Searching among crystals that contain magnesium for a target band gap

Which of these 13 crystals that contain magnesium has a band gap of 0.541 eV, give or take 0.100 eV? We work through them one by one with PW91 runs in FLEUR. The structures used here were relaxed with PBE first.

The mean atomic mass of each candidate is already known:

```
candidate           mean atomic mass (u)
Mg6ZnSnSe8 (C2/m)                  60.11
MgTi2ZnO6 (R3)                     28.14
Mg3Ag (P6_3/mmc)                   45.20
Mg2ZnO3 (Immm)                     27.00
Mg2TiGeO6 (R3)                     26.51
Mg2SiO4 (spinel)                   20.10
MgZn3 (P6_3/mmc)                   55.11
MgCd2SeS2 (P3m1)                   65.37
Li2MgSn (Heusler)                  39.22
MgZnO2 (R-3m)                      30.42
MgBe8CdCu2 (P-4m2)                 27.99
MgIn (P4/mmm)                      69.56
MgZn2CdO4 (P3m1)                   41.43
```

In earlier results for crystals that contain magnesium, those with a higher mean atomic mass mostly showed a smaller band gap. So we lean on the mean atomic mass when choosing.

We started with Mg3Ag. Its band gap comes out at 0.000 eV. Too low, so we chose MgZn2CdO4, with a lower mean atomic mass of 41.43 u. It gives 0.493 eV. This one fits 0.541 eV within the tolerance, so the search ends here after two runs.